## Matching a specified band gap among crystals that contain antimony

Objective: identify which of 11 crystals that contain antimony has a band gap of 1.305 eV, within 0.050 eV. The band gap is calculated for one candidate at a time with HSEsol in the unnamed plane-wave code. Atomic positions and cell parameters were taken from a preceding r2SCAN relaxation. Each candidate is listed with its mean atomic mass, which does not need to be calculated.

| candidate | structure | mean atomic mass (u) |
|---|---|---|
| In3Sb2P | P3m1 | 103.2 |
| AlGa2In3Sb6 | C222 | 103.5 |
| In5Sb2AsP2 | Cm | 95.4 |
| AlSb | NiAs type | 74.4 |
| AlSb | zinc blende | 74.4 |
| GaB5Sb6 | Cm | 71.2 |
| TaSbS2 | P-6m2 | 91.7 |
| TaSiSb | P4/nmm | 110.3 |
| In6SbAsP4 | Cm | 84.1 |
| Li2BiSbO6 | P4/m | 44.1 |
| AlIn3Tl2Sb6 | C222 | 125.9 |

In earlier results for crystals that contain antimony, crystals with a higher mean atomic mass mostly had a smaller band gap, and this is used to direct the search.

1. For GaB5Sb6, the first crystal calculated, the band gap comes out as 0.705 eV.
2. The value is too low. Li2BiSbO6, with its lower mean atomic mass of 44.1 u, is calculated next and yields 1.284 eV.

The result agrees with the target of 1.305 eV within the tolerance. This crystal is therefore the one sought, found after two runs.